Finding the biaxial strain in the (100) plane that gives Hf2SiSnO8 (I-4m2) a chosen strain normal to the plane

Let's find the biaxial strain in the (100) plane at which the strain normal to the plane of Hf2SiSnO8 (I-4m2) hits −0.84 %, within 0.20 %. We use CP2K 2026.2 with PBE for each run. The settings we can run are -2, -1, +1 and +2 %, and those are the only ones available to us.

At −1 %, our first calculation comes out at 0.73 %. The value so far is too high. We know that a crystal that is stretched in a plane usually gets thinner across it, so the next setting should be on the side this points to. That is +2 %, and it gives −1.63 %. Putting a straight line through the last two results puts the target at roughly +1.0 %. The closest setting is +1 %, and there we get −0.92 %. This result is close enough to the target of −0.84 %, which ends the search.